Task: find the strain along [100] under uniaxial stress at which the uniaxial stress of WMo3S8 (Imm2) reached 1.40 GPa, within 0.30 GPa. Calculations were run with PET-OMat-S+D3(BJ) in UPET 0.3.1. The runs were limited to -1.5, -0.75, +0.75 and +1.5 %. No other settings were possible.

The series began at +1.5 %, with a result of 2.88 GPa.

Result too high. Because more stretching needs more tensile stress, the search moved to −0.75 %, which returned −1.56 GPa.

A linear estimate placed the target at about +0.75 %. The run was made at +0.75 % instead, as the nearest possible setting, and gave 1.49 GPa.

The result lay within the tolerance, so the search stopped there.